The aim was to find the biaxial strain in the (10-10) plane at which the volume per atom of Ti2GeC (P6_3/mmc) reached 13.196 Å³ within 0.020 Å³. This was determined from HSE06 calculations in the unnamed code. The grid of settings comprised 0, +0.5, +1 and +1.5 % only.

The initial setting was 0 %, giving 13.105 Å³.

The result was too low. It is known that stretching a crystal usually gives it more volume. The search therefore moved to +0.5 %, and this run gave 13.203 Å³. This was within the tolerance, and the search ended.